Goal: a minimum direct gap of 1.587 eV, within 0.090 eV. Candidates: 8 films with (11-20) faces that contain chlorine. Method: PBEsol in VASP, one candidate per run.

Here is the mean nearest-neighbour distance for each candidate, taken from earlier calculations.

| candidate | crystal structure | film | mean nearest-neighbour distance (Å) |
|---|---|---|---|
| LiAgCl2(11-20) | R3m | 6.0 Å | 2.35 |
| RbBa2PCl2(11-20) | P-6m2 | 4.5 Å | 3.04 |
| CsClO3(11-20) | R3m | 9.5 Å | 1.83 |
| Na4TlBrCl4(11-20) | R-3m | 6.1 Å | 2.81 |
| Mg2PCl(11-20) | P-6m2 | 4.5 Å | 2.52 |
| Ba2TlPCl2(11-20) | P-6m2 | 6.7 Å | 2.96 |
| Cd2PCl(11-20) | P3m1 | 8.6 Å | 2.49 |
| Ag2BrCl(11-20) | R-3m | 5.9 Å | 2.70 |

For films with (11-20) faces that contain chlorine, a larger mean nearest-neighbour distance mostly means a smaller minimum direct gap. We use this to choose the next candidate. We calculate Ag2BrCl(11-20) first. It gives 0.668 eV. Too low. We move to a smaller mean nearest-neighbour distance and pick Cd2PCl(11-20), whose mean nearest-neighbour distance is 2.49 Å. This gives 0.887 eV. The result is below the target. Next: a crystal with a smaller mean nearest-neighbour distance, namely LiAgCl2(11-20) (2.35 Å). Result: 2.985 eV. The search ends here without a match. The results so far and the search rule place the wanted mean nearest-neighbour distance between 2.35 Å and 2.49 Å. No untried candidate falls in that range. The closest result is that of Cd2PCl(11-20), at 0.887 eV.